This section describes a search for the pressure that brings the volume per atom of BiSb3Te4Se2 (Imm2) to 30.444 Å³, within a tolerance of 0.080 Å³. All runs used r2SCAN in VASP. Only the settings 0, 0.5, 1 and 1.5 GPa are accessible in these calculations.

The search begins at 0.5 GPa, with a result of 30.262 Å³. Our value is too low. We know that pressure lowers the volume per atom, so the next setting to try is 0 GPa, and it yields 30.669 Å³. Settings 0 GPa and 0.5 GPa are adjacent, and their results enclose the target of 30.444 Å³. Neither is close enough, however. The best available choice is 0.5 GPa, which gives 30.262 Å³. Drawing a straight line between the two results, one would expect the target near 0.28 GPa.